We search 12 crystals of space group R3m that contain nitrogen for a formation energy of −0.94 eV/atom. The tolerance is 0.08 eV/atom. Candidates are calculated one at a time with PBE in CP2K. Earlier calculations give the volume per atom of each candidate. The table lists these values.

| candidate | volume per atom (Å³) |
|---|---|
| In2PN | 21.23 |
| GaAlN2 | 11.27 |
| HfTi2Nb2N5 | 10.56 |
| ZrHfCN | 12.26 |
| MgGeN2 | 12.55 |
| HfTiCN | 11.03 |
| ZrHfNO | 12.00 |
| Al4Sb2PN | 22.43 |
| ZrNb4C2N3 | 11.42 |
| Mo3N2 | 11.39 |
| ScGa2InN4 | 11.11 |
| HfTiNO | 10.87 |

The trend holds within crystals of space group R3m that contain nitrogen. Earlier results link a larger volume per atom to a higher formation energy in most cases. So the volume per atom guides the choice. Starting with HfTi2Nb2N5, we obtain −1.49 eV/atom. The last result is too low. So the next candidate has a larger volume per atom: MgGeN2, at 12.55 Å³. It gives −0.29 eV/atom. Drawing a straight line through the last two results gives about 11.47 Å³ for the volume per atom. Of those left, ZrNb4C2N3 (11.42 Å³) is nearest: −0.98 eV/atom. This is the crystal we were looking for. Its result matches the target, −0.94 eV/atom.